Here it is shown how the biaxial strain in the (0001) plane can be found at which the density of states near the Fermi level of Ta3AlC2 (P6_3/mmc) equals 0.31 states/eV per atom to within 0.01 states/eV per atom. Each run is a calculation with PBE in SIESTA 5.4.2. For the relaxation of the crystal structures, which was done before these calculations, r2SCAN had been used. It should be kept in mind that runs are possible at 0, +1.2, +2.4 and +3.6 % and at no other settings.

First, the calculation is run at 0 %, giving 0.19 states/eV per atom. The search was started at an extreme setting, and the result came out too low. Only one direction is left open. With +2.4 %, the next run yields 0.26 states/eV per atom.

If a straight line is drawn through the last two results, the target is reached at about +4.1 %. The run is made at the nearest available setting, +3.6 %, and gives 0.31 states/eV per atom. The target is therefore met within the tolerance, and the search ends here after three runs.